The runs below search for the pressure that gives Cu2AgSb (F-43m) a maximum zone-centre phonon frequency without LO shift of 134 cm⁻¹, allowing 1 cm⁻¹ either way. They were done with r2SCAN in GPAW. Calculations exist at 0, 2, 4 and 6 GPa. Settings in between were not run.

The search starts at 6 GPa, where the result is 140 cm⁻¹. The first run used a setting at one end of the available range, and its value came out too high. Only settings on one side of it remain, so the next run uses 2 GPa. It gives 127 cm⁻¹. Following a straight line through the two most recent runs, the target would be met at roughly 4.2 GPa. At 4 GPa, the nearest setting, the result is 134 cm⁻¹. Since this falls within the tolerance, the search is complete.

Below, the runs described in this section are gathered in one table, kept in the order in which they were made.

| pressure (GPa) | max. phonon at Γ, no LO shift (cm⁻¹) |
|---|---|
| 6 | 140 |
| 2 | 127 |
| 4 | 134 |